### Targeting a prescribed mean nearest-neighbour distance of AlN (zinc blende) via the share of Al replaced by In

We determine the share of Al replaced by In at which the mean nearest-neighbour distance of AlN (zinc blende) reaches 2.13 Å within 0.03 Å, using optB88-vdW calculations in SIESTA 5.4.2. Calculations are available only at the following settings: 0, 25, 50, 75 and 100 %.

The first setting, 75 %, yields 2.04 Å. The result is below the target. A single run does not indicate the direction, so 25 % is tested next, giving 1.96 Å. The last step moved away from the target. The next run, on the other side, at 100 %, gives 2.20 Å. The target of 2.13 Å falls between the results of the adjacent settings 75 % and 100 %, and neither result lies within the tolerance, so no setting qualifies. The best available is 100 %, giving 2.20 Å. Interpolating linearly gives an estimate of about 89 %.

The complete run sequence, in order of execution, is given below.

| share replaced (%) | mean nearest-neighbour distance (Å) |
|---|---|
| 75 | 2.04 |
| 25 | 1.96 |
| 100 | 2.20 |